### Which of the crystals of four elements has the wanted effective hole mass

Using PBEsol in Quantum ESPRESSO 7.5, we calculate the effective hole mass of 8 crystals of four elements one by one until we find an effective hole mass of 1.4 mₑ within 0.1 mₑ. The minimum direct gap of every candidate is already known from previous calculations. The values are collected here:

```
candidate           minimum direct gap (eV)
InB4Sb4P (I-4)                         1.08
NaIn2AgS4 (C2/m)                       0.98
Li12WMoN8 (P-4m2)                      2.92
AlGa2In3N6 (Cm)                        0.66
CaSc2ZrO6 (P2_1/c)                     3.29
BaZrAl2O6 (P2_1/c)                     3.97
GePbB2O6 (R-3)                         4.32
YSc3Al2O9 (P3m1)                       3.22
```

Among crystals of four elements, a larger minimum direct gap has so far mostly gone with a larger effective hole mass. This guides the choice of the next candidate.

The first candidate is GePbB2O6, and its effective hole mass comes out as 1.9 mₑ. The value exceeds the target. Next is CaSc2ZrO6, with a smaller minimum direct gap, namely 3.29 eV. The calculation gives 1.2 mₑ. With the value too low, the next choice is BaZrAl2O6, which has a larger minimum direct gap of 3.97 eV and gives 1.4 mₑ. We have found the crystal we were looking for, after three runs.